We seek the biaxial strain in the (10-10) plane at which the density of SiO2 (P6_222) reaches 2.374 g/cm³ within 0.006 g/cm³, using calculations with PBEsol in VASP. Computations were restricted to -2.4, -1.2, 0, +1.2 and +2.4 %.

At 0 %, the first run yields 2.400 g/cm³.
The current value is too high, and stretching a crystal usually lowers its density. Accordingly, +2.4 % is tried next and yields 2.348 g/cm³.
A straight line through the last two runs reaches the target at about +1.2 %. The nearest available setting, +1.2 %, gives 2.373 g/cm³.
With 2.373 g/cm³ at +1.2 %, the target of 2.374 g/cm³ is reached after three runs.

The runs described above are summarized in the following table, in order of execution.

```
strain (%)	density (g/cm³)
0	2.400
2.4	2.348
1.2	2.373
```